The question here is which pressure brings the volume per atom of SiH9C3Cl (P2_1/m) to 10.6 Å³ within 0.1 Å³. It is answered with rVV10 calculations in the unnamed code. At settings other than 0, 0.5, 1 and 1.5 GPa, no runs could be done.

A first run at 1.5 GPa results in 9.5 Å³.

Up to this point the value was too low. It is known that pressure lowers the volume per atom, so the search moved to 1 GPa and obtained 9.8 Å³.

The last two runs give a linear estimate of about −0.33 GPa. The nearest setting to this is 0 GPa, where the result is 10.6 Å³.

The difference from the target is within the tolerance, and the search was complete after three runs.